### Setting the volume per atom of Na2BrCl (R-3m) by varying the biaxial strain in the (10-10) plane

Using MACE-MPA-0+D3(BJ) in MACE, we search for the biaxial strain in the (10-10) plane at which the volume per atom of Na2BrCl (R-3m) equals 23.464 Å³, give or take 0.050 Å³. Calculations are available only at -1, 0, +1 and +2 %, so the answer has to be one of these settings.

The search opens with a run at 0 %, which gives 23.758 Å³. -1 % is the next choice: the value is too high, and stretching a crystal usually gives it more volume. It yields 23.449 Å³. We have thus reached 23.464 Å³ within the tolerance, and the search finishes here.